Which of the crystals of space group C2/m that contain nitrogen has the wanted effective electron mass

We look among 13 crystals of space group C2/m that contain nitrogen for one with an effective electron mass of 0.31 mₑ, within 0.02 mₑ. The effective electron mass is calculated with PBE in SIESTA, one candidate after another. The atomic positions and cell shapes had already been relaxed with PBEsol before the present calculations.

Earlier calculations provide the minimum direct gap of every candidate. These values are collected in the following table.

| candidate | minimum direct gap (eV) |
|---|---|
| YGaInN3 | 0.89 |
| ScAl6GaN8 | 2.90 |
| Al6GaInN8 | 3.12 |
| Sc4GaInN6 | 1.57 |
| Sc4InN5 | 1.36 |
| Sc5Al2N7 | 1.29 |
| Sc3InN4 | 1.44 |
| Sc3BiN4 | 1.37 |
| Sc4GaN5 | 1.28 |
| Sc2Al2InN5 | 2.01 |
| YAlInN3 | 1.83 |
| Sc5InN6 | 1.23 |
| Y6ScInN8 | 0.71 |

Among crystals of space group C2/m that contain nitrogen, a larger minimum direct gap mostly goes with a larger effective electron mass, as earlier results show. This tells us which candidates to try first.

1. For ScAl6GaN8, the first candidate, the calculation yields 0.64 mₑ.
2. We are above the target, so a crystal with a smaller minimum direct gap comes next. For Sc3BiN4, with 1.37 eV, the value is 0.52 mₑ.
3. To bring the value down, the next candidate is YGaInN3, with a smaller minimum direct gap, namely 0.89 eV. Its result is 0.11 mₑ.
4. A straight line through the last two results puts the target at a minimum direct gap of about 1.12 eV. Of the candidates left, Sc5InN6 comes nearest, at 1.23 eV, and it gives 0.31 mₑ.

This value lies within the tolerance of the target, so this crystal is the one we were looking for.